Question: which share of Ga replaced by In gives AlGa3O6 (Cm) a formation energy of −1.90 eV/atom, to within 0.02 eV/atom? Runs with VASP at the PBEsol level settle it. The calculations are limited to 0, 33.3, 66.7 and 100 %.

The run at 66.7 % comes first and gives −2.00 eV/atom. Since the value is too low and one run leaves the direction open, we test 100 % and get −1.90 eV/atom. The target, −1.90 eV/atom, is met within tolerance, and the search ends.